**Data on crystals that contain carbon: selection by elastic constant C44**

Which of 13 crystals that contain carbon has an elastic constant C44 of 111.86 GPa, within 6.00 GPa? The elastic constant C44 is calculated for one candidate at a time, with r2SCAN in the unnamed code. The following table lists the candidates together with their formation energy, taken from earlier calculations.

| candidate | formation energy (eV/atom) |
|---|---|
| Zr2HfCN2 (P-3m1) | -1.6848 |
| VWC2 (P-3m1) | -0.1451 |
| Sn5C3 (P-43m) | 0.9409 |
| TaNbC2 (P-4m2) | -0.2024 |
| Mo2SiC (P-6m2) | -0.1013 |
| NbAlC2 (P-6m2) | 0.0345 |
| ZrHf2C2N (P-3m1) | -1.4345 |
| Mn2FeC6N6 (P-31m) | -0.0430 |
| Ta2NbSiC4 (P3m1) | -0.0999 |
| Ta2VMoC2 (P3m1) | -0.5347 |
| TiTaNb2C4 (I-4m2) | -0.8300 |
| TaNbC (P-3m1) | -0.6726 |
| Ta3MoC2 (P3m1) | -0.5856 |

Earlier results for crystals that contain carbon show that those with a higher formation energy mostly have a lower elastic constant C44. This was used to guide the choice of candidates.

The calculation for the first candidate, Ta3MoC2, yields 124.65 GPa.

With the result too high, Ta2VMoC2 is taken next, as its formation energy of -0.5347 eV/atom is higher. It gives 105.92 GPa.

The target 111.86 GPa is thereby met, so this crystal was taken as the one looked for.